## Thickness of a film with (11-20) faces and the electron affinity of CdTe (wurtzite)

For CdTe (wurtzite), the aim is an electron affinity of 3.869 eV within 0.030 eV, reached by varying the thickness of a film with (11-20) faces. The runs use PBE in VASP 6.6.1. Calculations are available only at the settings 4.7, 7, 9.3 and 11.6 Å.

The opening run is made at 4.7 Å and gives 3.378 eV. The value from the first run, made at the end of the available range, is too low. The search accordingly moves to the settings that remain on one side, beginning with 9.3 Å, which gives 3.863 eV. With the result inside the tolerance, the search is complete after two runs.